We searched 14 crystals that contain barium for a crystal whose bulk modulus equals 71.37 GPa to within 6.00 GPa, calculating one candidate at a time with r2SCAN in the unnamed code.

Earlier calculations had given the volume per atom of every candidate. These values are collected in the following table.

```
candidate	structure	volume per atom (Å³)
Ba2ZrTaO6	Fm-3m	14.281
BaScBO3F2	P-62c	12.989
Ba2TiRuO6	P4/mmm	12.715
BaSnO3	cubic perovskite	14.102
BaTi2PbO6	Fm-3m	12.466
Ba3CaTi4O12	Im-3m	12.418
BaSrPCl	P4/mmm	31.713
Ba2ZrTiO6	Amm2	14.082
Ba2NaCu2AgO4	P-1	18.019
BaTiO3	cubic perovskite	12.743
BaCa3Sb2O	I4mm	28.567
BaCuAgO2	C2/c	17.477
BaSrGe2O6	P4/mmm	11.504
CsBa2AsBr2	P-6m2	41.429
```

For crystals that contain barium, previous results indicated that a larger volume per atom was mostly accompanied by a lower bulk modulus. This trend was used to choose the next candidate.

The search began with BaCa3Sb2O, which gave 39.13 GPa.

The result was too low, so a crystal with a smaller volume per atom was chosen next: Ba2NaCu2AgO4, with a volume per atom of 18.019 Å³. It gave 46.05 GPa.

Since the value fell short of the target, the next candidate had a smaller volume per atom. This was BaSnO3 (14.102 Å³), which gave 158.37 GPa.

The straight line through the previous two results reached the target at a volume per atom of about 17.136 Å³. Among those left, BaCuAgO2 was nearest, at 17.477 Å³, and its result was 69.18 GPa.

This matched the target of 71.37 GPa within the tolerance, so this crystal was the one being looked for.